## Finding a crystal with a chosen density among crystals of two elements

Which of 13 crystals of two elements has a density of 2.53 g/cm³, within 0.20 g/cm³? We calculate the density one candidate at a time with revPBE+D3 in GPAW 26.7.0. For each candidate, the mean atomic mass is already available, as shown in the following table.

| candidate | structure | mean atomic mass (u) |
|---|---|---|
| SnO2 | P4_2/mnm | 50.24 |
| TaS2 | CdI2 type | 81.69 |
| TaSe2 | P6_3/mmc | 112.96 |
| ZnS | wurtzite | 48.72 |
| SiC | P6_3mc | 20.05 |
| SnS2 | CdI2 type | 60.94 |
| TaS2 | P6_3/mmc | 81.69 |
| GeSe | Pnma | 75.80 |
| SnSe2 | CdI2 type | 92.22 |
| GaP | wurtzite | 50.35 |
| ScF3 | ReO3 type | 25.49 |
| TiSe2 | CdI2 type | 68.60 |
| SiO2 | R32 | 20.03 |

Since earlier results for crystals of two elements show a higher mean atomic mass mostly accompanying a higher density, the search among them relied on this tendency. For the first candidate, GaP, the calculation gives 3.99 g/cm³. Since the result lies above the target, we turn to a crystal with a lower mean atomic mass, namely ScF3 (25.49 u), which yields 2.54 g/cm³. The search thus ends with this crystal as the one that was sought.